Calculations with SCAN in GPAW were made, one candidate at a time, to find which of 10 crystals of space group P3m1 that contain phosphorus had a band gap of 1.1 eV within 0.1 eV. The structures used here came from an earlier relaxation with PBE. The table below lists the known mean atomic mass of each candidate.

| candidate | mean atomic mass (u) |
|---|---|
| Al3As2P | 43.63 |
| Al2GaSb2P | 66.36 |
| Ga3As2P | 65.00 |
| GaInAsP | 72.61 |
| CdHgPCl | 94.86 |
| In3SbAsP | 95.35 |
| Al3SbAsP | 51.43 |
| Ga3SbAsP | 72.80 |
| AlGa2AsP2 | 50.55 |
| GaIn2P3 | 65.38 |

Among crystals of space group P3m1 that contain phosphorus, earlier results had shown that the band gap was mostly smaller where the mean atomic mass was higher. The candidates were picked with this in mind.

1. GaIn2P3 came first and gave a band gap of 0.7 eV.
2. The value was below the target. A lower mean atomic mass was needed, and Al3SbAsP, at 51.43 u, gave 0.8 eV.
3. Too low, so the search moved to a lower mean atomic mass, choosing Al3As2P at 43.63 u. It gave 1.7 eV.
4. A linear estimate from the last two results pointed to a mean atomic mass of about 48.83 u. The nearest remaining candidate was AlGa2AsP2 (50.55 u), which gave 1.5 eV.

Across four runs, the best result was 0.8 eV, obtained for Al3SbAsP. The results and the rule guiding the search indicated that the wanted crystal should have a mean atomic mass between 50.55 u and 51.43 u. Since no untried candidate lay in that range, the search was ended there.